Goal of this workflow: among 9 films with (110) faces, find one whose ionisation energy is within 0.05 eV of 6.51 eV. The candidates are calculated one at a time in VASP 6.6.1 at the HSE06+D3(BJ) level. Before these calculations, the crystal structures had been relaxed with r2SCAN. For reference, the candidates and their band gaps from earlier calculations are:

```
candidate,crystal structure,film,band gap (eV)
LiGe2N3(110),Cmc2_1,14.3 Å,3.89
InAs(110),zinc blende,8.6 Å,1.49
CdSnAs2(110),I-42d,4.3 Å,1.69
Ca2AuN(110),Cmcm,10.3 Å,0.26
RbKIBr(110),P4/mmm,3.5 Å,4.94
CdO(110),zinc blende,10.8 Å,1.50
MgO(110),zinc blende,16.3 Å,4.49
BeSnAs2(110),I-42d,15.8 Å,0.96
CdGeAs2(110),I-42d,6.3 Å,1.05
```

In earlier results for films with (110) faces, the ionisation energy was mostly higher where the band gap was larger. We use that to pick the next candidate.

First up is MgO(110). The calculation gives an ionisation energy of 6.66 eV.

We need to come down, so we try LiGe2N3(110), whose band gap of 3.89 eV is smaller. The calculation gives 6.51 eV.

This is the crystal we were looking for, and the search ends here.